Among 8 crystals that contain lutetium, the aim is to find a crystal with a Young's modulus of 90 GPa, within 6 GPa. The calculations use MACE-MPA-0 in MACE and treat one candidate at a time. The table below collects the volume per atom of the candidates, as found in earlier calculations.

```
candidate     structure  volume per atom (Å³)
LuNiBi     half-Heusler                  21.9
LuMgHg2         Heusler                  22.3
LuTiTeO6           P312                  12.7
LuScO3               R3                  12.7
Lu2MgAl         Heusler                  23.6
LuYHg6             R-3m                  23.4
LuSc2N3            Immm                  12.2
LuZrHf2           P-6m2                  24.1
```

Since earlier results for crystals that contain lutetium show that those with a larger volume per atom mostly have a lower Young's modulus, the volume per atom of each candidate offered a guide to where its Young's modulus would lie.

Starting with LuNiBi, the calculation gives 126 GPa.

With the value too high, a candidate with a larger volume per atom follows. Lu2MgAl, whose volume per atom is 23.6 Å³, gives 87 GPa.

This matches the target of 90 GPa, so the search stops with this crystal.